Find the biaxial strain in the (0001) plane for which the minimum direct gap of W2SeS3 (P3m1) is 1.51 eV, to within 0.01 eV. The minimum direct gap comes from PBEsol calculations in ABINIT. The crystal structures were relaxed beforehand with PBE+D3(BJ), a different method from the one used here. The available settings are -1, -0.5, 0, +0.5 and +1 %. There are no runs at any other setting.

The first calculation, at -1 %, yields 1.58 eV.

Too high at an extreme setting means the search can only move one way. The next run uses -0.5 % and returns 1.51 eV. That is within the tolerance, so the search stops here.